## Matching a target density within a set of crystals that contain niobium

Which of 14 crystals that contain niobium has a density of 6.6 g/cm³, within 0.4 g/cm³? To find out, we calculate the density for one candidate after another with optB88-vdW in CP2K.

For guidance, the table below gives the known mean atomic mass of each candidate.

```
candidate     structure  mean atomic mass (u)
NbZn2       cubic Laves                    75
TiNbN2            P-6m2                    42
Nb2W3            I4/mmm                   147
Nb3AsP2              C2                    69
Nb2W2TeSe7           Pm                   103
NbS2                R3m                    52
Ta5Nb              R-3m                   166
NbCrAlC           P-6m2                    46
TiNbAlC           P-3m1                    45
TaNb2N3            Amm2                    68
ZrNb2N3           P-3m1                    53
NbAs            WC type                    84
NbWMo2S8          P-6m2                    60
ZrNbN2           P4/mmm                    53
```

The choice is guided by a pattern seen in earlier results for crystals that contain niobium: a higher mean atomic mass mostly comes with a higher density.

For TaNb2N3, the first candidate, the calculation yields 10.3 g/cm³. That is too high, so a crystal with a lower mean atomic mass is next: TiNbN2, whose mean atomic mass is 42 u. It gives 6.9 g/cm³. This crystal meets the tolerance, and the search closes after two runs.